At which share of Ga replaced by Sc does the lattice parameter a of Ga2O3 (R-3) reach 5.168 Å, within 0.010 Å? This was determined by PBEsol calculations in the unnamed code. Calculations are available only at 0, 25, 50, 75 and 100 %.

The value obtained at 75 %, the starting point, is 5.269 Å.

This is above the target. Since a single run does not show which direction to take, a second run is made at 100 %, giving 5.360 Å.

A linear estimate from the last two results places the target near 47 %, so the next run is made at 50 %, yielding 5.175 Å.

This agrees with the target of 5.168 Å within the tolerance, and the search ends after three runs.